### Lattice parameter b of Sr2ZnPdSi6 (Cm) as a function of pressure

At what pressure does the lattice parameter b of Sr2ZnPdSi6 (Cm) come to 4.146 Å, within 0.010 Å? Calculations with PBE in GPAW answer this. Values exist only at 0, 5, 10, 15 and 20 GPa, with no intermediate settings.

Initially, at 0 GPa, the value is 4.412 Å.

The value so far is too high. Since pressure usually shortens the lattice parameters, the next run uses 5 GPa, which gives 4.327 Å.

A straight line through the last two runs reaches the target at about 15.6 GPa, and the nearest available setting, 15 GPa, gives 4.202 Å.

A linear estimate places the target at about 19.5 GPa. The run at the nearest setting, 20 GPa, yields 4.151 Å.

The result matches the target of 4.146 Å within the tolerance, so the search ends after four runs.

The following table lists all runs in chronological order.

```json
[
  {"pressure (GPa)": 0, "b (Å)": 4.412},
  {"pressure (GPa)": 5, "b (Å)": 4.327},
  {"pressure (GPa)": 15, "b (Å)": 4.202},
  {"pressure (GPa)": 20, "b (Å)": 4.151}
]
```